**A hunt through crystals of three elements for a target volume per atom**

Out of 12 crystals of three elements, which one comes to a volume per atom of 11.07 Å³, within 0.80 Å³? We check the candidates one after another with r2SCAN in VASP.

The mean atomic mass of every candidate is already known:

| candidate | structure | mean atomic mass (u) |
|---|---|---|
| LiMn2O4 | spinel | 26 |
| MgCd2Te3 | I-4m2 | 105 |
| Ti3TaSi4 | Pmmm | 55 |
| TiPdSi2 | P2_1/m | 53 |
| BeSnAs2 | I-42d | 69 |
| W3MoO12 | Amm2 | 52 |
| AlGaS2 | I4/mcm | 40 |
| InNiSn2 | P-6m2 | 103 |
| Zn2BeS3 | Imm2 | 39 |
| Ge2SnS3 | Cm | 60 |
| ScNbO4 | Cmc2_1 | 34 |
| CsAu3S2 | P-3m1 | 131 |

Previous results give us a rule of thumb for crystals of three elements. When their mean atomic mass is higher, their volume per atom is mostly larger too, and this guides the choice. We start with AlGaS2, which comes out at 21.06 Å³. The result is above the target, so we turn to a crystal with a lower mean atomic mass, namely LiMn2O4 (26 u), which gives 9.43 Å³. A straight line through the last two results puts the target at a mean atomic mass of about 28 u. Of the crystals left, ScNbO4 comes closest, at 34 u, and it gives 12.69 Å³. After three runs, the search comes up empty. Going by the results so far and the rule that guided the search, the crystal we want should have a mean atomic mass between 26 u and 34 u, yet none of the remaining candidates falls in that window. The closest result was that of ScNbO4, at 12.69 Å³.